For AlGaO3 (R3c), the biaxial strain in the (0001) plane is varied until the calculated band gap equals 4.08 eV within 0.02 eV. All runs use PBEsol in VASP. Only the following settings can be evaluated: -1.5, -0.75, 0, +0.75 and +1.5 %.

The starting point is +0.75 %. The result there is 3.75 eV. Since the result falls short of the target and the direction is not yet known, a further run is made at +1.5 %, giving 3.62 eV.

Drawing a straight line through the two most recent results gives an estimate of about -1.15 %. At -1.5 %, the nearest setting available, the value is 4.09 eV. This meets the tolerance, and the search is complete after three runs.

A summary of the runs, arranged in the order in which they were made, is given in the following table.

```
strain (%)  band gap (eV)
0.75                 3.75
1.5                  3.62
-1.5                 4.09
```